## Searching crystals of space group R3 that contain oxygen for a crystal with the wanted density of states near the Fermi level

The question is which of 15 crystals of space group R3 that contain oxygen has a density of states near the Fermi level of 0.280 states/eV per atom, within 0.010 states/eV per atom. I calculate the density of states near the Fermi level with PBE in SIESTA 5.4.2, one candidate at a time. Before these calculations, PBEsol serves to relax the crystal structures. For each candidate, the mean atomic mass is already known. The table gives it.

| candidate | mean atomic mass (u) |
|---|---|
| MnCoSn2O6 | 44.73 |
| Cu2SiGeO6 | 32.38 |
| FeSnBi2O6 | 68.85 |
| Ti3GaO6 | 30.93 |
| CrSnBi2O6 | 68.47 |
| ZnCdW2O6 | 64.15 |
| GaFe2BiO6 | 48.64 |
| ScTiAl2O6 | 24.28 |
| Ti2RuBiO6 | 50.18 |
| ScFe2BiO6 | 46.16 |
| Ti3InO6 | 35.44 |
| Al2RuBiO6 | 46.00 |
| Ta3MoO6 | 73.48 |
| MnFeSb2O6 | 45.03 |
| ScTiGa2O6 | 32.83 |

For crystals of space group R3 that contain oxygen, earlier results show the density of states near the Fermi level mostly falling as the mean atomic mass rises. I use this to pick the next candidate.

1. The first candidate is ScFe2BiO6, with a density of states near the Fermi level of 0.515 states/eV per atom.
2. Too high, so I move to a higher mean atomic mass. FeSnBi2O6 has 68.85 u and comes out at 0.280 states/eV per atom.

This lies within the tolerance, so the search ends with this crystal after two runs.